There are 16 candidates, all of them crystals that contain magnesium. We want one with an effective electron mass of 0.559 mₑ, accurate to 0.010 mₑ. The calculations use LDA, run in GPAW 26.7.0. The crystal structures were relaxed beforehand with r2SCAN.

We already know the minimum direct gap for every candidate from earlier calculations. They are collected in the following table.

| candidate | structure | minimum direct gap (eV) |
|---|---|---|
| MgZnCd3Te5 | Cm | 0.80 |
| LiMg2InS4 | I-42m | 2.48 |
| Mg3HgSe2S2 | Pmm2 | 1.27 |
| MgZnSeS | P3m1 | 1.60 |
| MgCd2SeS2 | Imm2 | 1.29 |
| Sr2MgTeO6 | Fm-3m | 2.50 |
| KMg2InS4 | I-42m | 2.08 |
| Mg2Cd4Se3S3 | P3m1 | 0.80 |
| Mg2SiSnO6 | Cm | 2.26 |
| MgGe2O5 | P-1 | 2.64 |
| MgPbTeSe | R3m | 0.81 |
| Mg2BeCd2HgSe6 | Pm | 0.89 |
| MgSiAs2 | I-42d | 1.19 |
| MgAlInTe2S2 | C2 | 1.33 |
| CsMgI3 | P6_3/mmc | 3.06 |
| MgZnSi2As4 | I-4 | 1.00 |

We can use a trend found in earlier results for crystals that contain magnesium. In these crystals, the effective electron mass is mostly larger where the minimum direct gap is larger. That guides our choice. The first candidate is MgPbTeSe. Its effective electron mass comes out as 0.218 mₑ. This is too low. So we choose a crystal with a larger minimum direct gap: MgGe2O5, with 2.64 eV. It gives 0.310 mₑ. Too low. Next comes CsMgI3, with a larger minimum direct gap of 3.06 eV. It yields 0.561 mₑ. This is within the tolerance. So this crystal is the one we were looking for.